The aim is an ionisation energy of 6.321 eV for LiAlO2 (P4_12_12), within 0.008 eV, and the thickness of a film with (001) faces needed for it is determined by calculation (PBEsol, VASP). The choice of setting is confined to 4.7, 7.8, 11 and 14.1 Å, as runs cannot be performed anywhere else.

A first run was made at 14.1 Å, giving 6.344 eV. The first run used an extreme setting and gave too high a value. The search can therefore proceed in one direction only, and 7.8 Å is selected next. The result is 6.319 eV. The result lies within the tolerance of the target, and no further runs are made. In total, two runs were required.